A crystal with a chosen maximum zone-centre phonon frequency without LO shift among crystals that contain strontium

Target: a maximum zone-centre phonon frequency without LO shift of 189 cm⁻¹, within 20 cm⁻¹. The candidates are 10 crystals that contain strontium. Their maximum zone-centre phonon frequency without LO shift is calculated one by one with PBEsol in VASP. The table below shows the bulk modulus for each candidate. These values come from earlier calculations.

| candidate | bulk modulus (GPa) |
|---|---|
| SrCdAsBr (Pmm2) | 19.67 |
| Sr2ScNbO6 (Fm-3m) | 163.67 |
| SrCd2P2 (P-3m1) | 60.85 |
| RbSr2AsBr2 (P-6m2) | 25.13 |
| SrCa2As2 (P-3m1) | 39.46 |
| BaSrZrTiO6 (F-43m) | 172.67 |
| Na2SrCdSb2 (Pmc2_1) | 31.83 |
| SrCa2Se3 (P-3m1) | 49.63 |
| Sr2HfPbO6 (P4/mmm) | 149.73 |
| Sr6ZrO8 (Fm-3m) | 92.96 |

The candidates are crystals that contain strontium. For such crystals that contain strontium, earlier results link a higher bulk modulus with a higher maximum zone-centre phonon frequency without LO shift in most cases. The choice relies on this link.

The search starts with SrCa2Se3. The result is 250 cm⁻¹.

That is too high. The next candidate has a lower bulk modulus. It is SrCa2As2, with a bulk modulus of 39.46 GPa. It gives 216 cm⁻¹.

The last two results suggest, on a straight line, a bulk modulus of about 31.38 GPa. The nearest candidate still open is Na2SrCdSb2 (31.83 GPa). Its result is 186 cm⁻¹.

It matches the target of 189 cm⁻¹. The search stops after three runs.